**Finding the biaxial strain in the (001) plane that gives KLaRuO4 (I4mm) a chosen volume per atom**

The question is which biaxial strain in the (001) plane gives KLaRuO4 (I4mm) a volume per atom of 14.5 Å³, with a tolerance of 0.1 Å³. Runs with PBE in CP2K settle it. The setting must come from the list 0, +1.5, +3 and +4.5 %, as these are the only values at which a run is possible.

A first calculation at 0 % returns 13.9 Å³. The value so far is too low. Since stretching a crystal usually gives it more volume, the next run moves to +1.5 %, which gives 14.2 Å³.

A straight line through the two latest runs meets the target near +3.0 %. The closest setting on offer is +3 %. It returns 14.5 Å³. Here the result reaches the target of 14.5 Å³ within the tolerance, and the search ends.